We ask at which strain along [001] under uniaxial stress the mean nearest-neighbour distance of TaFePb2O6 (Pmm2) reaches 2.0609 Å, within 0.0006 Å. We answer this with PBEsol calculations in VASP. Calculations are available only at -1, 0, +1 and +2 %.

The initial setting is 0 %. It yields 2.0673 Å. The first value is too high. To learn which way to move, we run at −1 %. This gives 2.0686 Å. The step moved the value away from the target. A run at +1 %, on the opposite side, returns 2.0608 Å. The target, 2.0609 Å, is thus met within the tolerance. In total the search took three runs.